**Finding a suitable formation energy among crystals that contain selenium**

Using rev-vdW-DF2 in Quantum ESPRESSO, we calculate the formation energy of 14 crystals that contain selenium one at a time until one reaches -0.3979 eV/atom, within 0.0300 eV/atom.

Earlier calculations provide the mean nearest-neighbour distance for all of the candidates, summarised in the table that follows.

| candidate | structure | mean nearest-neighbour distance (Å) |
|---|---|---|
| Pt2Te2SeS | Pm | 2.571 |
| Ge8Te4Se3S | Pm | 2.629 |
| NbMoSe3S | P3m1 | 2.532 |
| TiSeS | P3m1 | 2.461 |
| Ge2Sn2Se3S | Pm | 2.639 |
| TaMoTe3Se | P-3m1 | 2.712 |
| WMoTe3Se | P-3m1 | 2.680 |
| In2SeS | P-3m1 | 2.606 |
| Ge2TeSe | P2_1/m | 2.683 |
| Al2TeSe | R3m | 2.565 |
| Mo4TeSe5S2 | P3m1 | 2.525 |
| Sb2Te2Se3 | C2/m | 2.757 |
| HfPtSe2S2 | Cm | 2.474 |
| TiPt4Te6Se4 | P3m1 | 2.658 |

Earlier results give a useful pointer here: among crystals that contain selenium, those with a larger mean nearest-neighbour distance tend, in most cases, to have a higher formation energy as well.

For HfPtSe2S2, the first candidate, the calculated formation energy is -0.9208 eV/atom.

That falls short of the target, which points to a larger mean nearest-neighbour distance. The next candidate is In2SeS (2.606 Å), and it yields -0.5427 eV/atom.

Drawing a straight line through the two most recent results, the target corresponds to a mean nearest-neighbour distance of roughly 2.657 Å. Of the candidates left, TiPt4Te6Se4 (2.658 Å) is nearest, and its result is -0.3974 eV/atom.

Since this result falls within the tolerance, this is the crystal that was sought, found after three runs.